The mean nearest-neighbour distance of crystals of space group Amm2: a targeted search

The question addressed here is which of 12 crystals of space group Amm2 has a mean nearest-neighbour distance of 1.924 Å, within 0.030 Å. The mean nearest-neighbour distance is calculated with SevenNet-l3i5 in SevenNet, one candidate at a time. The mean atomic mass of each candidate is already known and is listed below.

```
candidate    mean atomic mass (u)
Zr2HfGeO8                    46.8
Ni3Ir2RuSi3                  82.9
TiAl4W                       56.6
MgCd3O4                      53.2
SnPbO3                       74.8
CaHf2SnO6                    61.2
Mn2SeSO8                     29.1
MgZnGe4O10                   33.8
Cu5AgSn2                     82.9
TiWO5                        44.5
TaWMoP3                      92.3
IrWO5                        65.2
```

The choice is guided by earlier results for crystals of space group Amm2, in which those with a higher mean atomic mass mostly also have a larger mean nearest-neighbour distance.

The first candidate is TaWMoP3, whose mean nearest-neighbour distance comes out as 2.471 Å.

This is too high, so a crystal with a lower mean atomic mass is taken next: TiAl4W, whose mean atomic mass is 56.6 u. It gives 2.663 Å.

Contrary to expectation from the rule of thumb, the result for TiAl4W moved away from the target. The mean atomic mass is thus only a partial guide, and the search goes on. With the value too high, Mn2SeSO8 is chosen next for its lower mean atomic mass of 29.1 u. Its result is 1.670 Å.

A straight line through the last two results puts the target at a mean atomic mass of about 36.1 u. Of those left, MgZnGe4O10 comes nearest (33.8 u), and it gives 1.884 Å.

Since the value is too low, a candidate with a higher mean atomic mass follows, namely TiWO5 with 44.5 u. The calculation gives 1.910 Å.

This crystal is therefore the one sought, and the search ends.